Our candidates are 10 crystals that contain cadmium. The goal is an effective hole mass of 2.96 mₑ, within 0.04 mₑ. Each calculation uses mBJ in VASP 6.6.1 and covers one crystal. The geometry of each crystal was relaxed earlier, using r2SCAN. Earlier calculations give the minimum direct gap of each candidate. Here they are.

| candidate | minimum direct gap (eV) |
|---|---|
| Cd2TeSe (P-4m2) | 1.625 |
| Mg3Zn2CdTe6 (Pm) | 2.320 |
| Zn4CdS5 (P3m1) | 2.811 |
| CdS (P6_3mc) | 2.649 |
| Mg2ZnCd2Te5 (R3m) | 2.091 |
| Be4CdS5 (R3m) | 2.666 |
| HfCd4SiO8 (P2/m) | 3.151 |
| MgZnCdO3 (Cmc2_1) | 2.732 |
| Cd5TeSe4 (I-4m2) | 1.662 |
| ZnCd4Se5 (I-4m2) | 1.996 |

Earlier results for crystals that contain cadmium show that those with a larger minimum direct gap mostly have a larger effective hole mass. We use this to guide the choice.

We begin with Cd5TeSe4 and get 0.44 mₑ. This is too low, so we go to a crystal with a larger minimum direct gap. That is HfCd4SiO8, with 3.151 eV. Its result is 2.98 mₑ. This is the crystal we were looking for.